Using share of Cu replaced by Cd to adjust the volume per atom of Th2Cu (I4/mcm)

The goal is a volume per atom of 29.51 Å³ for Th2Cu (I4/mcm), with a tolerance of 0.20 Å³. We vary the share of Cu replaced by Cd and calculate each case with SevenNet-0 in SevenNet 0.13.0. The available settings are limited to 0, 25, 50, 75 and 100 %. Other settings cannot be computed.

The first run, at 25 %, gives 26.69 Å³. This falls short of the target. A single run cannot tell us which way to move, so we add a run at 75 %. It gives 29.12 Å³. The direction was right and the step too short. A run further on, at 100 %, gives 30.19 Å³. The search ends without a match. The results for 75 % and 100 % bracket 29.51 Å³, yet neither falls within the tolerance. We keep 75 % as the closest, at 29.12 Å³. A linear estimate places the target near 84 %.